The aim is to find, among 9 crystals that contain aluminium, one whose maximum zone-centre phonon frequency without LO shift equals 641.15 cm⁻¹ within 20.00 cm⁻¹. Candidates are calculated one at a time with MACE-MPA-0, using MACE. The following table lists the bulk modulus of the candidates, taken from earlier calculations.

| candidate | structure | bulk modulus (GPa) |
|---|---|---|
| Al2Ga3Fe5 | C2/m | 123.7 |
| Al3NiCu2 | P-3m1 | 142.5 |
| AlSb | wurtzite | 51.5 |
| TaNbAl2O8 | I-4m2 | 226.6 |
| Al3GaSe6 | R3 | 66.1 |
| AlGa2InO6 | P-3m1 | 175.3 |
| Ti3AlN4 | R-3m | 237.0 |
| Al4CoIr | Cmmm | 142.7 |
| YAlGaN3 | Cm | 149.1 |

Earlier results for crystals that contain aluminium link a higher bulk modulus to a higher maximum zone-centre phonon frequency without LO shift in most cases, and the candidates are chosen accordingly.

TaNbAl2O8 is calculated first and gives a maximum zone-centre phonon frequency without LO shift of 908.44 cm⁻¹.

Being above the target, the result calls for a lower bulk modulus. The next candidate, Al4CoIr at 142.7 GPa, gives 383.90 cm⁻¹.

A straight line through the last two results puts the target at a bulk modulus of about 183.8 GPa. Of the remaining candidates, AlGa2InO6 comes nearest (175.3 GPa), and it gives 654.43 cm⁻¹.

It is the crystal that was looked for, and the search ends here.